# Candidates from films that contain silicon for a required work function

Candidates: 12 films that contain silicon. Wanted: a work function of 4.09 eV, allowing 0.06 eV. Each is calculated in turn with r2SCAN in VASP.

Table of mean nearest-neighbour distances for the candidates, taken from earlier calculations:

| candidate | crystal structure | film | mean nearest-neighbour distance (Å) |
|---|---|---|---|
| CoNiSiGe(110) | Pmm2 | 6.7 Å | 2.32 |
| NiRuSiGe(100) | P2_1 | 9.3 Å | 2.35 |
| HfCoNiSi2(010) | C2/m | 5.5 Å | 2.31 |
| TiSi(010) | Cmmm | 10.3 Å | 2.63 |
| Ru2SiGe(100) | P2_1 | 9.5 Å | 2.43 |
| TiTaSi2(11-20) | R-3m | 3.6 Å | 2.44 |
| Pt2SiGe(100) | Pmma | 7.4 Å | 2.45 |
| LaSi(001) | Pnma | 6.0 Å | 2.71 |
| SiGe2C(11-20) | P3m1 | 5.3 Å | 2.05 |
| CoSi2(111) | fluorite | 12.3 Å | 2.28 |
| TiNiSi4(101) | P4/mmm | 6.3 Å | 2.35 |
| WMoSi4(110) | P4/mmm | 4.5 Å | 2.52 |

Earlier results for films that contain silicon show that those with a larger mean nearest-neighbour distance mostly have a smaller work function. Used this to choose the next candidate. For TiTaSi2(11-20), taken first, the calculated work function is 4.44 eV. The value is too high, so the next pick has a larger mean nearest-neighbour distance. WMoSi4(110), with 2.52 Å, gives 4.40 eV. That is above the target. Moved to a larger mean nearest-neighbour distance with TiSi(010), at 2.63 Å. Result: 3.63 eV. Stopping the search here. Judging by the results and the rule behind the search, the wanted mean nearest-neighbour distance should lie between 2.52 Å and 2.63 Å, and there is no untried candidate in that range. Closest so far is WMoSi4(110) at 4.40 eV, against a target of 4.09 eV.